This report covers a search among 10 crystals that contain tellurium for a band gap of 1.044 eV within 0.040 eV. Each candidate is calculated separately with PBE+SOC in FLEUR. The geometries were taken from a previous relaxation with PBEsol.

For guidance, the mean atomic mass of each candidate is known and tabulated here.

| candidate | mean atomic mass (u) |
|---|---|
| YTe (WC type) | 108.25 |
| CdTe (zinc blende) | 120.00 |
| PtTe (WC type) | 161.34 |
| GeTe (R3m) | 100.11 |
| PbTe (rock salt) | 167.40 |
| Cd3SnTe4 (P4/mmm) | 120.79 |
| GaInTe2 (P4/mmm) | 109.94 |
| ZnTe (wurtzite) | 96.49 |
| ZnTe (zinc blende) | 96.49 |
| ZrTe (WC type) | 109.41 |

The choice of candidates follows a trend seen earlier for crystals that contain tellurium. Where the mean atomic mass is higher, the band gap is mostly smaller.

Run 1: CdTe, 0.465 eV. The result is too low. ZnTe (wurtzite), with a lower mean atomic mass (96.49 u), follows and gives 1.063 eV. ZnTe (wurtzite) meets the target with 1.063 eV, after two runs.